Which of 12 crystals that contain aluminium has a band gap of 2.669 eV, within 0.100 eV? I calculated the band gap with PBE in GPAW, one candidate at a time. I had relaxed the crystal structures with PBEsol before these calculations. The known mean atomic mass of the candidates is as follows.

| candidate | mean atomic mass (u) |
|---|---|
| GaAl3N4 (P3m1) | 26 |
| LaAl3Pd2 (P6/mmm) | 72 |
| AlAg (R-3m) | 67 |
| Al2CoCu (P4/mmm) | 44 |
| Al5Ag2IrRu (Pmm2) | 72 |
| AlGaB2O6 (R-3) | 21 |
| Y3Sc2Al3N8 (Cm) | 34 |
| Al2Ga2Sb3P (Amm2) | 74 |
| AlGa2BN4 (Pm) | 29 |
| AlGa2SbAs2 (Pmn2_1) | 73 |
| Al3SbAs2 (I-4m2) | 59 |
| AlFeSb2O6 (C2/m) | 42 |

For crystals that contain aluminium, earlier results indicate that a higher mean atomic mass mostly goes with a smaller value of band gap, and I chose the candidates with this in mind.

The first candidate is Y3Sc2Al3N8, and its band gap comes out as 0.493 eV.

The result lies below the target, so the next candidate was AlGaB2O6, with a lower mean atomic mass of 21 u. Its result is 4.989 eV.

A straight line through the last two results puts the target at a mean atomic mass of about 28 u. Of the remaining candidates, AlGa2BN4 comes closest (29 u), and it gives 2.602 eV.

This is the crystal sought, with a value that matches 2.669 eV within the tolerance.